I ask at which strain along [1-100] under uniaxial stress the volume per atom of ZnSe (P6_3mc) reaches 22.45 Å³, within 0.02 Å³, and answer it with PBEsol calculations in GPAW 26.7.0. The available settings are limited to -1.5, 0, +1.5 and +3 %. No other settings can be run.

At −1.5 % the result is 22.18 Å³.

I next try +1.5 %, because the current value is too low and stretching a crystal usually gives it more volume. The run gives 22.45 Å³.

With this value inside the tolerance, the search is complete after two runs.